## Matching a required shear modulus of AlN (wurtzite) through the share of Al replaced by Ga

I wanted to know at which share of Al replaced by Ga the shear modulus of AlN (wurtzite) would come to 133.4 GPa, within 1.0 GPa. This was worked out with r2SCAN calculations in VASP 6.6.1. Calculations could be done only for the settings 0, 25, 50, 75 and 100 %, and no values between or beyond these were available.

The first run, at 50 %, gave 121.0 GPa. The value was below the target. Since one run could not show the direction, a second run was made at 0 %, which gave 133.9 GPa. Since this lay within the tolerance, no further runs were needed, and two runs had been made in total. By interpolating between the runs, I estimated that exactly 133.4 GPa would be reached at about 1.9 %.